### Searching crystals of space group C2/m for a wanted band gap

Question for this entry: which of the 11 crystals of space group C2/m reaches a band gap of 3.139 eV (within 0.200 eV)? Each candidate gets its own RPBE calculation in Quantum ESPRESSO. All geometries come from an earlier relaxation with PBE. For each candidate I already have the mean atomic mass:

| candidate | mean atomic mass (u) |
|---|---|
| ZrSi3O8 | 25.29 |
| HfSi3O8 | 32.56 |
| Sr2MgB2O6 | 28.83 |
| Sr4MgZnB4O12 | 30.70 |
| GaInO3 | 46.51 |
| Ta3AlCo8 | 86.77 |
| TiSi3O8 | 21.68 |
| LuGaO3 | 58.54 |
| Zr3HfSe8 | 90.33 |
| Al5Ni | 32.27 |
| Li5TaO5 | 26.88 |

Previous results for crystals of space group C2/m link a higher mean atomic mass with a smaller band gap in most cases, and I choose the next candidate with that in mind.

1. Starting with Sr4MgZnB4O12, I get a band gap of 4.315 eV.
2. To bring the value down I chose LuGaO3, whose mean atomic mass of 58.54 u is higher. Its result is 3.076 eV.

Close enough to 3.139 eV. This is the one.